Target: mean nearest-neighbour distance of MgZnSeS (P3m1) equal to 2.4035 Å (tolerance 0.0020 Å). Varied: thickness of a film with (11-20) faces. Method: SevenNet-0, SevenNet. Calculations are available only at 4, 6, 8 and 10 Å.

A first calculation at 8 Å gives 2.3915 Å.

Below target, direction unknown. Next run at 10 Å: 2.4026 Å.

That lies within the tolerance, so no further runs are made.